**Finding the biaxial strain in the (001) plane that gives Si5SnC6 (Pm) a chosen strain normal to the plane**

Calculations with PET-MAD-S 1.6 in UPET 0.3.1 seek the biaxial strain in the (001) plane at which the strain normal to the plane of Si5SnC6 (Pm) equals 0.162 %, within 0.030 %. Runs can be made at -1.5, -0.75, +0.75 and +1.5 % only.

The search starts at +0.75 %. This gives −0.177 %.

The result so far was too low. Since a crystal that is stretched in a plane usually gets thinner across it, the next run used −0.75 %. It gave 0.171 %.

The value is within the tolerance of the target, so the search stopped.